At which strain along [110] under uniaxial stress does the volume per atom of TiAl (P4/mmm) reach 16.331 Å³, give or take 0.007 Å³? Calculations with PET-OMat-S in UPET can answer that. Results can be obtained for -1, 0, +1 and +2 % and nothing in between.

The search opens at 0 %, with a result of 16.230 Å³.

The value so far is too low. Since stretching a crystal usually gives it more volume, the next setting to try is +2 %, which gives 16.329 Å³. That is within the tolerance, so the search ends here after two runs.